The question was at which biaxial strain in the (001) plane the volume per atom of GaP (zinc blende) would come to 19.927 Å³, with a tolerance of 0.040 Å³. Calculations with AM05 in VASP were used to answer it. The available settings were -1.6, -0.8, 0, +0.8 and +1.6 %, and no runs were made at other values.

Starting at 0 %, the calculation returned 20.124 Å³. The result was too high, and it is known that stretching a crystal usually gives it more volume. The search therefore moved to -1.6 %, which gave 19.753 Å³.

Drawing a straight line through the last two results gave about -0.85 % for the target. The run at -0.8 %, the nearest possible setting, gave 19.940 Å³. That result was close enough to 19.927 Å³, so the search stopped after three runs.